Biaxial strain in the (001) plane needed to reach a target strain normal to the plane in Li2ZrO3 (C2/c)

For Li2ZrO3 (C2/c), the question is which biaxial strain in the (001) plane gives a strain normal to the plane of 1.3 %, within 0.1 %. Calculations with MACE-MPA-0+D3(BJ), run in MACE, are used to answer it. For this question, results exist at -3, -1.5, +1.5 and +3 % only.

We begin at +3 %, where the calculation gives -1.3 %. Because a crystal that is stretched in a plane usually gets thinner across it, a result that is too low tells us which side to search on. The next run uses +1.5 % and gives -0.7 %. From the last two runs, a linear estimate places the target at roughly -3.5 %. The next run is at -3 %, the closest available setting, and yields 1.3 %. That result is close enough to the target of 1.3 %, and no further runs are needed.